Tuning the mean nearest-neighbour distance of BaO (NiAs type) by biaxial strain in the (10-10) plane

This workflow looks for the biaxial strain in the (10-10) plane that brings the mean nearest-neighbour distance of BaO (NiAs type) to 2.698 Å, allowing a deviation of 0.004 Å, and answers the question with PET-MAD-S 1.6 calculations in UPET. Calculations are limited to a fixed set of settings, namely -3, -2, -1 and 0 %.

Starting at 0 %, the workflow obtains 2.744 Å. The latest result is too high. The next setting is taken from the side indicated by the fact that stretching a crystal usually moves its atoms apart, so the search proceeds to −1 %, where the value is 2.725 Å. Drawing a straight line through the two most recent results puts the target near −2.4 %, so the next run uses the closest available setting, −2 %, and obtains 2.705 Å. Continuing in the same direction, which proved correct but insufficient, the run at −3 % yields 2.686 Å. Because the results for the neighbouring settings −3 % and −2 % bracket the target of 2.698 Å without either lying within the tolerance, no setting is selected. The nearer one is −2 %, which gives 2.705 Å. A straight line through both results meets the target at approximately −2.4 %.